**In search of the right strain along [010] under uniaxial stress: the volume per atom of Si2GeO6 (C2)**

Calculations with rigid-ion Morse, performed in LAMMPS, are used to locate the strain along [010] under uniaxial stress at which Si2GeO6 (C2) has a volume per atom of 13.630 Å³, within 0.010 Å³. Calculations are available only at the following settings: -1, -0.5, 0, +0.5 and +1 %.

At 0 %, the starting point, the calculation returns 13.745 Å³. It is well established that stretching a crystal usually gives it more volume. As the current result was too high, the setting -1 % was the sensible next choice, and it returned 13.634 Å³. With this result inside the tolerance, the search is complete after two runs.